Finding the thickness of a film with (11-20) faces that gives AlInSbAs (P3m1) the ionisation energy we want

At which thickness of a film with (11-20) faces does AlInSbAs (P3m1) reach an ionisation energy of 4.891 eV, within 0.009 eV? We answer that by running PBEsol calculations in GPAW 26.7.0 with local orbitals. We can only run it at 6.5, 8.6, 10.8 and 13 Å, so those are the settings to pick from.

We start at 13 Å and get 4.814 eV.
Too low on the first try, and that was at the end of the range, so there is nothing further in that direction. We go to 10.8 Å, which comes out at 4.888 eV.
That lands inside the tolerance around the target of 4.891 eV, so we stop.